I tried to determine the biaxial strain in the (0001) plane at which KBrO3 (R3m) reaches a volume per atom of 18.422 Å³, allowing a deviation of 0.020 Å³. All runs were done with PBE in Quantum ESPRESSO. Runs were possible only at -3, -2, -1 and 0 %, so I had to choose from these values.

I began with a run at -3 %, which gave 18.083 Å³. Because stretching a crystal usually gives it more volume, and my value was too low, I tried -1 % next and obtained 18.420 Å³. The result is within the tolerance, which ended the search after two runs.